For TaMoSiC (R3m), we look for the biaxial strain in the (0001) plane at which the volume per atom equals 13.79 Å³ within 0.01 Å³. Each run uses PET-OMat-S in UPET. The setting must come from the list -0.8, 0, +0.8 and +1.6 %, as these are the only values at which a run is possible.

At 0 %, the starting point, the calculation yields 13.65 Å³.

The value so far is too low. Since stretching a crystal usually gives it more volume, the next run moves to +0.8 %, which gives 13.71 Å³.

The last two runs, joined by a straight line, point to roughly +1.87 %. We choose +1.6 %, the nearest available setting, and find 13.79 Å³.

Here the result reaches the target of 13.79 Å³ within the tolerance, and the search ends.